Search for the biaxial strain in the (001) plane that brings the density of ZrO2 (I4_1/amd) to 4.82 g/cm³, within 0.01 g/cm³. The values are calculated with rigid-ion Morse in LAMMPS 22 Jul 2025. Runs can be made only at -1, 0, +1 and +2 %. Settings in between cannot be run.

Start at 0 %. Result: 4.79 g/cm³. Because stretching a crystal usually lowers its density and the current value is too low, the next setting to try is -1 %. This yields 4.83 g/cm³. The value 4.83 g/cm³ at -1 % is within tolerance. The search ends after two runs.